At which biaxial strain in the (100) plane does the maximum zone-centre phonon frequency without LO shift of Ga3SbAs2 (Imm2) reach 270 cm⁻¹, within 1 cm⁻¹? I answered this with MACE-MPA-0+D3(BJ) calculations in MACE 0.3.16. Runs are possible at -3, -2, -1 and 0 % and at no other settings.

First run: 0 %, result 255 cm⁻¹. The next run uses -1 % and gives 262 cm⁻¹. I chose it because the first run, made at the extreme setting, gave a result that was too low, so only settings on one side were left. The linear estimate from the last two points is about -2.1 %. I ran the closest available setting, -2 %, and got 268 cm⁻¹. I kept going the same way, to -3 %, and got 273 cm⁻¹. The search ends without a match. The target of 270 cm⁻¹ lies between the results for -3 % and -2 %, which are neighbouring settings, but neither is within the tolerance. The closest is -2 %, with 268 cm⁻¹. A straight line between the two results reaches the target at about -2.4 %.

I have put every run from the steps above into the following table, in the order they were made.

| strain (%) | max. phonon at Γ, no LO shift (cm⁻¹) |
|---|---|
| 0 | 255 |
| -1 | 262 |
| -2 | 268 |
| -3 | 273 |